The task is to find, among 14 crystals that contain tin, one whose Drude plasma energy is 8.882 eV within 0.200 eV. Calculations use PBE in VASP, one crystal at a time. For each candidate, the volume per atom from earlier calculations is as follows.

| candidate | structure | volume per atom (Å³) |
|---|---|---|
| NiAgSn2 | P-3m1 | 20.451 |
| CuSn | NiAs type | 19.375 |
| LaSnPb2 | P4/mmm | 29.907 |
| InSn | P4/nmm | 28.083 |
| HfTiSnN3 | P3m1 | 13.620 |
| LiPd2Sn | Heusler | 16.015 |
| AgSn3 | P-6m2 | 25.332 |
| SnAs | rock salt | 24.458 |
| CoNiSn2 | P4/mmm | 16.005 |
| MnNi2Sn | Heusler | 13.903 |
| SnPb | P4/nmm | 30.008 |
| InNiAuSn | P3m1 | 20.248 |
| CuPdSn | I4/mmm | 17.190 |
| In3Sn | I4/mmm | 27.714 |

Earlier results for crystals that contain tin show that those with a larger volume per atom mostly have a higher Drude plasma energy. This guides the choice here.

First: MnNi2Sn, with a Drude plasma energy of 5.673 eV. The result falls short, so the search moves to a larger volume per atom: AgSn3 (25.332 Å³) yields 7.392 eV. Below the target. A larger volume per atom is tried with SnPb (30.008 Å³), which gives 8.984 eV. The result for SnPb, 8.984 eV, is within tolerance. In all, three runs.